**Matching a target mean nearest-neighbour distance in ZrHf2CN2 (P-3m1) by varying the strain along [0001] under uniaxial stress**

For ZrHf2CN2 (P-3m1), the aim is a mean nearest-neighbour distance of 2.304 Å within 0.001 Å. The strain along [0001] under uniaxial stress is varied, and each setting is calculated with PET-OMat-S in UPET. The calculations are restricted to the following settings: 0, +1, +2 and +3 %.

At 0 %, the starting point, the result is 2.295 Å. Because stretching a crystal usually moves its atoms apart, a result that is too low tells us which side of the range to try next. We therefore choose +2 % and obtain 2.301 Å. Drawing a straight line through the two most recent points gives roughly +3.0 % for the target. The closest setting we can use is +3 %, and it yields 2.305 Å. This is within the tolerance of the target, so the search ends here.